Target: a volume per atom of 17.1 Å³ for TaNb2AlW4 (P4/mmm), within 0.1 Å³. The setting varied is biaxial strain in the (110) plane, and each run is carried out with PET-MAD-S 1.6 in UPET 0.3.1. The workflow supports runs at the following settings only: 0, +1.2, +2.4 and +3.6 %.

We start at 0 %, which gives 16.5 Å³. At this point the result is too low. It is known that stretching a crystal usually gives it more volume, so the search moves to +2.4 %, obtaining 16.9 Å³. Drawing a straight line through the two most recent points suggests about +3.6 %. The closest setting that can be used is +3.6 %, yielding 17.1 Å³. That is within the tolerance of the target value, and no further runs are needed.